## Finding the pressure that gives BAs (zinc blende) the wanted density

For BAs (zinc blende) I looked for the pressure that gives a density of 5.228 g/cm³, accepting a deviation of up to 0.020 g/cm³. The calculations were done with PBEsol in GPAW. Only the following settings can be run: 0, 2.5, 5, 7.5 and 10 GPa.

The first run, at 10 GPa, gives 5.567 g/cm³. It is known that pressure raises the density. The value I have is too high, so I stepped to 5 GPa on the appropriate side and obtained 5.407 g/cm³. From the last two runs, a linear estimate points to about -0.6 GPa, so I chose 0 GPa as the nearest available setting. It gives 5.232 g/cm³. This is close enough to the target of 5.228 g/cm³, and the search ends after three runs.